Among 8 crystals of space group I-42d, a crystal is sought with a band gap of 1.57 eV, within a tolerance of 0.10 eV. The band gap of each candidate is calculated in turn with LDA, using FLEUR. The structures used here are those obtained from a previous relaxation with PBE.

The following table lists the candidates together with their known mean atomic mass.

```json
[
  {"candidate": "SiO2", "mean atomic mass (u)": 20.03},
  {"candidate": "AlAgS2", "mean atomic mass (u)": 49.74},
  {"candidate": "AlAgSe2", "mean atomic mass (u)": 73.20},
  {"candidate": "MgSiN2", "mean atomic mass (u)": 20.10},
  {"candidate": "InCuSe2", "mean atomic mass (u)": 84.08},
  {"candidate": "GaAgTe2", "mean atomic mass (u)": 108.20},
  {"candidate": "AlAgTe2", "mean atomic mass (u)": 97.51},
  {"candidate": "AlCuS2", "mean atomic mass (u)": 38.66}
]
```

For crystals of space group I-42d, earlier results suggest that a higher mean atomic mass usually accompanies a smaller band gap, and the candidates are chosen with this in mind.

AlAgTe2 is calculated first and gives 0.83 eV. To raise the result, the search moves to a lower mean atomic mass, selecting InCuSe2 (84.08 u). The value obtained is 0.00 eV. Against the expected tendency, InCuSe2 lies further from the target than before. The mean atomic mass evidently does not determine the outcome on its own, and the search proceeds. To raise the result, the search moves to a lower mean atomic mass, selecting AlAgS2 (49.74 u). The value obtained is 1.65 eV. Accordingly, this is the crystal that was looked for, and no further candidates need be examined.